# Reaching a target volume per atom in Cu2Ag3AuSn2 (Amm2) by varying the biaxial strain in the (001) plane

We want the biaxial strain in the (001) plane at which Cu2Ag3AuSn2 (Amm2) has a volume per atom of 17.336 Å³. A deviation of up to 0.010 Å³ is acceptable. The calculations use rSCAN in VASP 6.6.1. Only the settings -2.25, -1.5, -0.75 and 0 % are open to us.

The starting point is -1.5 %. There the value is 17.249 Å³. At this point the value is too low. A known fact helps here: stretching a crystal usually gives it more volume. It points the search toward 0 %. The value for 0 % is 17.408 Å³. A linear estimate from the last two runs points to about -0.68 %. The closest setting we can use is -0.75 %. The result there is 17.333 Å³. This falls within the tolerance. No further runs are needed.